Which strain along [010] under uniaxial stress gives ZrHfN (Cmmm) a volume per atom of 15.760 Å³? A result within 0.010 Å³ counts as a hit. Runs are made with PET-OMat-S in UPET. Only a fixed set of settings is available. These are -2, -1, 0, +1 and +2 %.

The first run is at 0 %. It gives 15.834 Å³. Our value is too high. It is known that stretching a crystal usually gives it more volume. This points to −1 % as the next setting. With −1 %, the value is 15.761 Å³. The result agrees with 15.760 Å³ within the tolerance. The search ends after two runs.